Among 11 crystals of three elements, a crystal with a mean nearest-neighbour distance of 2.28 Å, within 0.03 Å, is sought. Each candidate is calculated in turn with PBE using VASP 6.6.1. The candidates and their known mean atomic mass are as follows.

| candidate | mean atomic mass (u) |
|---|---|
| CeRh2As2 (P4/nmm) | 99.16 |
| NiSbS (P2_13) | 70.84 |
| CsNaS (P4/nmm) | 62.65 |
| ScNbB4 (Pmmm) | 30.18 |
| LuPtBi (half-Heusler) | 193.01 |
| YMnAs2 (P4/nmm) | 73.42 |
| VMoP2 (Imm2) | 52.21 |
| Mo6SnAs (Pm-3) | 96.17 |
| Na3BiO4 (P2/c) | 42.74 |
| CdZnS2 (Pmc2_1) | 60.48 |
| BaTi2O5 (C2/m) | 39.13 |

Earlier results for crystals of three elements show that a higher mean atomic mass mostly comes with a larger mean nearest-neighbour distance. This trend guides the choice of candidates.

The search starts with BaTi2O5, which gives 1.99 Å. The value lies below the target, so YMnAs2, whose mean atomic mass is higher at 73.42 u, is calculated next. It gives 2.65 Å. Linear estimation from the last two results places the target near a mean atomic mass of 54.20 u. The closest remaining candidate is VMoP2, at 52.21 u, which gives 2.42 Å. The linear estimate from the last two results is a mean atomic mass of about 39.30 u. Na3BiO4, with 42.74 u, is the nearest remaining candidate. Its result is 2.22 Å. Outcome of the screening: no match. Expected range of mean atomic mass, from the results and the search rule: 42.74 u to 52.21 u. Untried candidates in that range: none. Closest computed value: 2.22 Å, for Na3BiO4.